Which of 11 crystals of space group I4_1md has a maximum zone-centre phonon frequency without LO shift of 699.3 cm⁻¹, to within 20.0 cm⁻¹? The maximum zone-centre phonon frequency without LO shift is calculated with SevenNet-0 in SevenNet, one candidate at a time.

From earlier calculations, the candidates have the following values of mean nearest-neighbour distance.

| candidate | mean nearest-neighbour distance (Å) |
|---|---|
| SnSiO4 | 1.823 |
| YTaO4 | 2.020 |
| LaAuSi | 2.768 |
| LaInPb | 3.052 |
| TiMoB2 | 2.096 |
| TiVO4 | 1.944 |
| RuWO4 | 1.982 |
| TaAlS4 | 2.376 |
| FeMoB2 | 2.011 |
| Al2TeS2 | 2.337 |
| PrAlSn | 2.868 |

Earlier results for crystals of space group I4_1md show that those with a larger mean nearest-neighbour distance mostly have a lower maximum zone-centre phonon frequency without LO shift. This guides the choice here, though the rule is drawn from crystals of space group I4_1md only.

1. First candidate: YTaO4. It gives 776.8 cm⁻¹.
2. Too high. The next candidate should have a larger mean nearest-neighbour distance, so TiMoB2 (2.096 Å) is tried. It gives 698.1 cm⁻¹.

The crystal matches the target of 699.3 cm⁻¹, so no further crystals need checking.